Among 10 crystals of space group Pm, one is sought whose effective hole mass lies within 0.090 mₑ of 0.368 mₑ. Candidates are calculated one after the other, using r2SCAN in the unnamed plane-wave code.

For each candidate, the band gap is known from earlier calculations. The values follow.

\begin{tabular}{lr}
\hline
candidate & band gap (eV) \\
\hline
TaNbV2O10 & 2.053 \\
GaAl3N4 & 4.146 \\
Al3Ga2InP6 & 1.768 \\
Al3GaSb2AsP & 1.085 \\
AlIn3N4 & 0.729 \\
Cu2SeC2SN2 & 2.288 \\
AlGaInBP4 & 0.913 \\
AlGa2SbAs2 & 0.626 \\
Al2GaBN4 & 3.887 \\
Ta3VO10 & 1.813 \\
\hline
\end{tabular}

Earlier results for crystals of space group Pm show that a larger band gap mostly goes with a larger effective hole mass. This guides the choice of candidates.

1. The first candidate is AlGaInBP4. Its effective hole mass comes out at 0.272 mₑ.
2. Below the target. The search turns to Al3GaSb2AsP, whose band gap is 1.085 eV, a larger value. Its result is 0.258 mₑ.
3. Al3GaSb2AsP did not behave as the rule of thumb expects. Its result went further from the target. So the band gap alone does not decide. Since the value is too low, we choose Ta3VO10, with a larger band gap of 1.813 eV. The calculation gives 2.928 mₑ.
4. The result is above the target. The next candidate should have a smaller band gap. Al3Ga2InP6, at 1.768 eV, gives 0.328 mₑ.

This crystal is the one sought. The search ends.